Calculations with PBE0 in VASP are used to track down the biaxial strain in the (110) plane at which the minimum direct gap of PbTiO3 (P4mm) comes to 4.227 eV, allowing a margin of 0.010 eV. The structures themselves were not optimized in this step but had already been relaxed with PBEsol. Runs are available at -1.6, -0.8, 0, +0.8 and +1.6 % and at no other settings.

The first run, at 0 %, gives 4.423 eV. This result is above the target, and one run alone cannot show which way the setting should move, so the next run is made at +0.8 %, giving 4.481 eV. Going that way made things worse, so the search switches sides and lands at -0.8 %, with a result of 4.337 eV. Fitting a straight line to the last two points puts the target near -2.02 %. At -1.6 %, the nearest setting available, the result is 4.232 eV. That falls inside the tolerance, which brings the search to a close.